Tuning the density of Al3Sb2As (P3m1) by strain along [0001] under uniaxial stress

This search varies the strain along [0001] under uniaxial stress for Al3Sb2As (P3m1). The target is a density of 4.160 g/cm³, give or take 0.007 g/cm³. The calculations use PET-OMAD-S in UPET 0.3.1. We can run at -3, -1.5, 0, +1.5 and +3 %. No other settings are possible.

At 0 %, the first run yields 4.096 g/cm³. So far the result is too low. Since stretching a crystal usually lowers its density, the next run uses -1.5 %. The result is 4.130 g/cm³.

The last two runs, joined by a straight line, hit the target near -2.8 %. The closest available setting is -3 %, which gives 4.164 g/cm³. This is within the tolerance of the target, 4.160 g/cm³. The search ends here, after three runs.